Task: find which of 8 films that contain lead had an electron affinity of 3.039 eV, within 0.030 eV. The electron affinity was calculated with HSE03 in VASP, one candidate at a time. The crystal structures had been relaxed with PBEsol before these calculations. The band gap of each candidate was already known from earlier calculations:

```
candidate          crystal structure    film  band gap (eV)
PbSe(001)                  rock salt   9.2 Å            1.1
Cd2SnPb2S5(11-20)                R3m   8.0 Å            1.8
Pb2TeS(110)                   P4/mmm   9.4 Å            0.5
Pb3SeS2(10-10)                 P-3m1  11.0 Å            1.2
Pb4SeS3(11-20)                  R-3m  10.5 Å            0.3
PbTe(100)                  NiAs type   4.5 Å            1.3
CdPbSeS(11-20)                   R3m   4.1 Å            2.5
Pb5TeSe2S2(11-20)               R-3m   4.3 Å            1.9
```

Guide for the choice: in earlier results for films that contain lead, those with a larger band gap mostly had a smaller electron affinity.

1. Started with Pb3SeS2(10-10), which gave 3.928 eV.
2. The last result was above the target. Next was CdPbSeS(11-20), chosen for its larger band gap of 2.5 eV, and it gave 3.037 eV.

That matched the target of 3.039 eV within the tolerance, and the search among crystals stopped here.